Goal: a mean nearest-neighbour distance of 2.221 Å, within 0.030 Å, among 12 crystals that contain silicon. The mean nearest-neighbour distance comes from MACE-MPA-0+D3(BJ) calculations in MACE 0.3.16, one candidate at a time. For all candidates the mean atomic mass is known in advance:

| candidate | mean atomic mass (u) |
|---|---|
| SiGeO4 (Pmn2_1) | 27.45 |
| SiSeS (Pbcm) | 46.37 |
| PtSiTeSe2S (Cm) | 90.13 |
| Ca4Ti2SiGeO12 (I4/mmm) | 27.44 |
| SiSeS (Pban) | 46.37 |
| Mg2SiO4 (spinel) | 20.10 |
| SiO2 (P4_2/mnm) | 20.03 |
| SiGeO4 (Cc) | 27.45 |
| Zr2HfSiO8 (P-4m2) | 43.08 |
| ZnAg2SiSe4 (I-4) | 78.14 |
| TiNiSi (half-Heusler) | 44.88 |
| Al2HgSiO6 (P-3m1) | 37.86 |

For crystals that contain silicon, those whose mean atomic mass is higher have mostly had a mean nearest-neighbour distance that is larger as well, according to earlier results. That guides which candidate comes next. First candidate: SiO2, with a mean nearest-neighbour distance of 1.774 Å. That is too low, so the next candidate should have a higher mean atomic mass: SiSeS (Pbcm), with 46.37 u. It gives 2.195 Å. With this, the crystal that meets the target of 2.221 Å is found, and the search ends.